## Tuning the minimum direct gap of WMoSe4 (P-6m2) through the biaxial strain in the (0001) plane

Which biaxial strain in the (0001) plane gives WMoSe4 (P-6m2) a minimum direct gap of 1.399 eV? We accept any result within 0.020 eV. To find out, we run PBE+D3(BJ) calculations in VASP. Keep in mind that only a few settings are available. They are -1.6, -0.8, 0, +0.8 and +1.6 %.

The first run is at +1.6 %. It gives 1.175 eV.

A result that is too low at the outermost setting leaves only one direction open. The subsequent run therefore used 0 %, for which the value was 1.329 eV.

Draw a straight line through the last two runs. It reaches the target at about -0.73 %. The nearest available setting is -0.8 %, which gives 1.413 eV.

This result is within the tolerance. No more runs are needed.

For reference, the following table collects all the runs in the order we made them.

| strain (%) | minimum direct gap (eV) |
|---|---|
| 1.6 | 1.175 |
| 0 | 1.329 |
| -0.8 | 1.413 |